The question to be answered is at which strain along [0001] under uniaxial stress the basal-plane lattice thermal conductivity at 300 K of CdAs2O6 (P-31m) reaches 12.2 W/(m K), within 0.1 W/(m K). It is answered by calculations with PBEsol in VASP. Only a limited set of settings is available for the calculations, namely 0, +0.75, +1.5 and +2.25 %.

At +0.75 %, the calculation yields 12.4 W/(m K). The value exceeds the target, but one run does not show which way to go. A further run at +2.25 % is made, and 11.3 W/(m K) is obtained. As the target lies between the outcomes at +0.75 % and +2.25 %, the next run is placed at +1.5 %. This yields 11.8 W/(m K). The target of 12.2 W/(m K) cannot be met with the available settings. It falls between the results for the adjacent settings +0.75 % and +1.5 %, neither of which is close enough. The setting +0.75 % is the nearest, with 12.4 W/(m K). By straight-line interpolation, the target would be reached at about +1.00 %.

For reference, every run is summarized below in the order of execution.

| strain (%) | basal-plane lattice thermal conductivity at 300 K (W/(m K)) |
|---|---|
| 0.75 | 12.4 |
| 2.25 | 11.3 |
| 1.5 | 11.8 |